Here's a search through 11 crystals of space group I-4 that contain nitrogen for a minimum direct gap of 3.9 eV (tolerance 0.2 eV). Each minimum direct gap is an mBJ calculation in VASP, done one candidate at a time. The atomic positions and cells were relaxed with PBEsol first, and the calculations here were run on those structures.

These are the candidates, along with their mean atomic mass, which is already known:

```
candidate  mean atomic mass (u)
Mg2SiSnN4                  31.4
GaNO4                      24.6
YAl2InN4                   39.2
AlGa4N5                    37.6
Al2GaInN4                  36.8
YGaIn2N4                   55.5
BNO4                       14.8
ScNO4                      20.5
AlNO4                      17.5
AlGaIn2N4                  47.8
GaInB2N4                   32.8
```

For crystals of space group I-4 that contain nitrogen, earlier results suggest that those with a higher mean atomic mass mostly have a smaller minimum direct gap. That helps narrow down which candidate to try.

1. The first candidate is GaNO4, and its minimum direct gap comes out at 7.6 eV.
2. That's above the target. Next is AlGaIn2N4, whose mean atomic mass is higher at 47.8 u, and it gives 2.0 eV.
3. From the last two results, a linear estimate gives a mean atomic mass of about 39.9 u. Of the remaining crystals, YAl2InN4 is nearest with 39.2 u. Its result is 3.4 eV.
4. Going by a straight line through the last two results, the target sits at roughly 36.1 u in mean atomic mass. Next is Al2GaInN4 (36.8 u), the closest match left, at 3.1 eV.
5. Al2GaInN4 went in the opposite direction to what the mean atomic mass suggested, so the mean atomic mass is only a rough guide. Since the result is below the target, I picked a crystal with a lower mean atomic mass, GaInB2N4 with 32.8 u, and got 3.9 eV.

It's within the tolerance, so this is the one. Total: five runs.